We want to find, among 12 crystals that contain aluminium, one with a shear modulus of 63.5 GPa, give or take 5.0 GPa. I calculate the shear modulus with PBEsol in VASP 6.6.1 for one candidate after the other.

Earlier calculations give the formation energy for every candidate, as follows:

| candidate | structure | formation energy (eV/atom) |
|---|---|---|
| YAl4N5 | I4/m | -1.29 |
| KAl2Ga | F-43m | 0.29 |
| Al3PtRhRu | P4mm | -0.95 |
| TiAlCo2 | P4/mmm | -0.57 |
| Al2Ga2B3As7 | I-4m2 | -0.04 |
| Sc4AlN5 | I4/mmm | -1.88 |
| GaAlSb2 | P-4m2 | -0.11 |
| Al2In2Sb3P | Pmm2 | -0.13 |
| Al3In | Cmmm | 0.13 |
| AlGa2SbP2 | I-4m2 | -0.30 |
| TaAlNi2 | Heusler | -0.48 |
| Al3BAs4 | P-43m | -0.20 |

For crystals that contain aluminium, earlier results suggest that the formation energy and the shear modulus mostly move in opposite directions: a higher formation energy tends to mean a lower shear modulus. I chose the candidates with this in mind.

Starting with KAl2Ga, the result was 4.9 GPa. The value is too low, so the next choice was TaAlNi2, whose formation energy is lower at -0.48 eV/atom. It came out at 60.9 GPa. Since that is close enough to 63.5 GPa, this crystal is the one the search was meant to find, and the search ends after two runs.